# Finding the share of Ta replaced by Zr that gives TaSi3C4 (P3m1) a target density

This search asks at which share of Ta replaced by Zr the density of TaSi3C4 (P3m1) reaches 5.113 g/cm³, within 0.090 g/cm³. PBEsol calculations in GPAW 26.7.0 answer it. The data set contains runs at 0, 33.3, 66.7 and 100 % only.

Starting at 0 %, the calculation gives 5.730 g/cm³. A value that is too high at the outermost setting leaves only one direction open. The search therefore tries 33.3 % next and obtains 5.121 g/cm³. The result is close enough to the target, and no further run is needed.